## Which of the crystals that contain tellurium has the wanted band gap

We look for a crystal with a band gap of 2.837 eV, allowing 0.070 eV. There are 15 candidates, all crystals that contain tellurium. The calculations use PBE+D3 in CP2K 2026.2, one candidate at a time. Relaxation of the structures was done earlier, with PBE. For every candidate, the mean atomic mass is already available:

```
candidate,structure,mean atomic mass (u)
Cd6Te5Se,P31m,116.0
MgZnHgTe3,P3m1,112.2
CuBiTeSe,Pmc2_1,119.8
TeO2,P2_12_12_1,53.2
Mg2Zn5Te6S,R3m,83.8
Zn2Cd2Te3Se,Fmm2,102.2
Bi3SbTe5Se,Cm,146.6
Al2CdTe4,I-4,96.7
Ca2SnTeO6,C2/m,42.2
Sb4Te3Se3,C2/m,110.7
Zn5Cd2Te6S,R3m,96.4
ZnCdTeSe,R3m,96.1
ZnCdTeSe,Pmm2,96.1
ZnCdTe2,P-4m2,108.2
ZnHgSnTe3,P3m1,127.9
```

We choose by mean atomic mass. For crystals that contain tellurium, a higher mean atomic mass has mostly gone with a smaller band gap. The first candidate is CuBiTeSe. Its band gap comes out as 0.000 eV. The result is below the target. We pick a crystal with a lower mean atomic mass. This is TeO2, at 53.2 u. It gives 2.852 eV. The result meets 2.837 eV. This is the crystal we sought, found after two runs.